We want to find the biaxial strain in the (0001) plane at which SiO2 (P3_221) has a band gap of 6.41 eV, give or take 0.01 eV. To get there we run r2SCAN+D3(BJ) calculations in VASP 6.6.1. These calculations use structures that were relaxed with a different method, PBEsol. The list of possible settings is short: -2, -1, 0, +1 and +2 %. Nothing outside that list can be run.

The first run is at 0 %, and it gives 6.46 eV. That is too high, and from one run we can't tell which way to go. So we try +2 % as well, which gives 6.34 eV.

The linear estimate from the last two runs is about +0.8 %. We take +1 %, the nearest setting we have, which gives 6.40 eV. Close enough, so no further runs are needed.

Laid out in order, the runs look like this.

| strain (%) | band gap (eV) |
|---|---|
| 0 | 6.46 |
| 2 | 6.34 |
| 1 | 6.40 |